## Adjustment of the biaxial strain in the (0001) plane to reach a chosen density for Eu2TeSe (R-3m)

At what biaxial strain in the (0001) plane does the density of Eu2TeSe (R-3m) reach 6.414 g/cm³, to within 0.010 g/cm³? This is answered with a series of SevenNet-l3i5 calculations in SevenNet. Only the settings -1.6, -0.8, 0, +0.8 and +1.6 % are available for runs in this workflow.

A first calculation at 0 % returns 6.536 g/cm³.

Because stretching a crystal usually lowers its density and the current value is too high, the workflow selects +1.6 % as the next setting. It returns 6.415 g/cm³.

The run at +1.6 % gives 6.415 g/cm³, which is close enough to 6.414 g/cm³. In total, two runs were needed.